# Finding the strain along [010] under uniaxial stress that gives SnPbSe2 (Amm2) a target mean nearest-neighbour distance

The goal is the strain along [010] under uniaxial stress that brings the mean nearest-neighbour distance of SnPbSe2 (Amm2) to 2.786 Å, within 0.001 Å. We calculate with rev-vdW-DF2 in Quantum ESPRESSO. For this question, the data set offers runs at -1, 0, +1 and +2 % and nowhere else.

We start at 0 % and obtain 2.793 Å.

Since the value is too high and one run gives no direction, the next run goes to −1 %. It returns 2.796 Å.

Drawing a straight line through the last two results, we expect the target at about +2.3 %. The run at +2 %, the nearest option, yields 2.785 Å.

This lies within the tolerance, so the search stops.